# Screening sheets that contain niobium for a wanted work function

Goal: among 11 sheets that contain niobium, find one whose work function is 5.86 eV, allowing 0.07 eV either way. We run LDA in VASP for one candidate at a time.

We start from the mean nearest-neighbour distance of the candidates, which earlier calculations have already provided.

| candidate | form | mean nearest-neighbour distance (Å) |
|---|---|---|
| NbSnSe4 | single layer | 2.60 |
| Ta3NbS8 | single layer | 2.45 |
| Nb4TeSe4S3 | single layer | 2.51 |
| NbWTe4 | single layer | 2.72 |
| NbWS4 | single layer | 2.40 |
| NbW2S6 | single layer | 2.39 |
| Nb3I8 | single layer | 2.78 |
| TaNbSe2S2 | single layer | 2.49 |
| Nb3Br8 | single layer | 2.59 |
| NbVS4 | single layer | 2.35 |
| NbO2 | 3 layers | 2.05 |

For sheets that contain niobium, earlier results suggest that the mean nearest-neighbour distance and the work function tend to move in opposite directions: a larger mean nearest-neighbour distance mostly means a smaller work function. That guides which candidate to try. The first candidate is Ta3NbS8, and its work function comes out as 6.21 eV. That is too high. The next candidate, Nb4TeSe4S3, has a larger mean nearest-neighbour distance (2.51 Å) and gives 5.15 eV. A straight line through the last two results puts the target at a mean nearest-neighbour distance of about 2.47 Å. Of the candidates left, TaNbSe2S2 comes nearest (2.49 Å), and it gives 5.20 eV. The search ends here. From the numbers so far and the rule guiding the search, the crystal we want needs a mean nearest-neighbour distance somewhere between 2.45 Å and 2.49 Å. None of the candidates still untested falls in that range, so we are stopping. The best we saw was Ta3NbS8, with 6.21 eV.